Searching crystals of four elements for a target mean nearest-neighbour distance

Here the question is which of 14 crystals of four elements gives a mean nearest-neighbour distance of 2.62 Å. A deviation of 0.03 Å is allowed. The mean nearest-neighbour distance is calculated candidate by candidate, using SCAN+rVV10 in VASP 6.6.1.

No calculation is needed for the mean atomic mass. It is known for every candidate, as listed.

| candidate | mean atomic mass (u) |
|---|---|
| InB4Sb4P (I-4) | 67.61 |
| LaYGa2O6 (R32) | 46.33 |
| InSiCN (P3m1) | 42.23 |
| CdAg2SnTe4 (I-42m) | 119.66 |
| MgHg3Se2S2 (R3m) | 106.02 |
| CuAg2PS4 (I-4) | 54.81 |
| GaBiTeO6 (P312) | 55.81 |
| CdAg2GeTe4 (I-42m) | 113.90 |
| Li8Al3GaRh4 (P-43m) | 38.61 |
| Mg2GeSnO6 (C2/m) | 33.59 |
| Ba2YSbO6 (Fm-3m) | 58.13 |
| CdAg2SiTe4 (I-42m) | 108.33 |
| YInSeS (R3m) | 78.69 |
| Mg2GeSnAs4 (I-4) | 67.45 |

For crystals of four elements, earlier results link two properties. When the mean atomic mass is higher, the mean nearest-neighbour distance is mostly larger. The search follows this trend.

The search begins with Mg2GeSnO6. The mean nearest-neighbour distance is 1.98 Å.

The result is below the target. A crystal with a higher mean atomic mass is needed. MgHg3Se2S2 has a mean atomic mass of 106.02 u, and it gives 2.56 Å.

A linear estimate from the last two results gives a mean atomic mass of about 113.51 u. CdAg2GeTe4 is nearest among those left. Its mean atomic mass is 113.90 u, and it gives 2.68 Å.

A linear estimate points to a mean atomic mass of roughly 109.96 u. Of the remaining crystals, CdAg2SiTe4 is closest, with 108.33 u. The calculation gives 2.63 Å.

The value lies within the tolerance. The crystal we wanted has been found.